The question is which of 11 crystals of three elements reaches a minimum direct gap of 5.8 eV, to within 0.2 eV. Each candidate is calculated separately with r2SCAN, using GPAW. All structures had first been relaxed with PBE. The properties were then calculated with another method. The following table shows each candidate with its known mean atomic mass.

```
candidate	structure	mean atomic mass (u)
ZrSi3O8	C222	25.3
Al8AsP7	Pmm2	31.7
Pb3Te2S	P-3m1	151.5
Ga5InN6	P2/m	45.6
NaFeN	P6_3mc	30.9
CaTiO3	cubic perovskite	27.2
HfGeO4	P-4m2	52.5
Y2ZnSe4	spinel	79.9
TiGeO4	Cmmm	30.7
Cd4Te3Se	P-43m	113.9
Ca2SiO4	I4/mmm	24.6
```

To decide which candidate to try, we use what is known about crystals of three elements. Earlier results show that those with a higher mean atomic mass mostly have a smaller minimum direct gap. The first candidate is HfGeO4. Its minimum direct gap comes out as 1.4 eV. Too low. Following the rule of thumb, we pick ZrSi3O8, with a lower mean atomic mass of 25.3 u. The result is 5.2 eV. This is too low, so the next candidate should have a lower mean atomic mass. We take Ca2SiO4, whose mean atomic mass is 24.6 u. It gives 5.7 eV. This matches the target of 5.8 eV within the tolerance, so this crystal is the one we are looking for.